The volume per atom of BAs (zinc blende) is to be brought to 13.9 Å³, within 0.1 Å³, by choosing the biaxial strain in the (001) plane. Calculations use PBE+D3(BJ) in CP2K. Only the settings -3, -1.5, 0, +1.5 and +3 % are available for calculation.

At −3 %, the first run yields 13.0 Å³. The search has so far given a value that is too low. We used the fact that stretching a crystal usually gives it more volume to choose the next setting. That setting is −1.5 %. The result is 13.3 Å³. From a straight line through the last two results, the target lies at about +1.5 %. The next run is at +1.5 % and gives 13.9 Å³. The deviation from 13.9 Å³ is within the tolerance. In total, the search took three runs.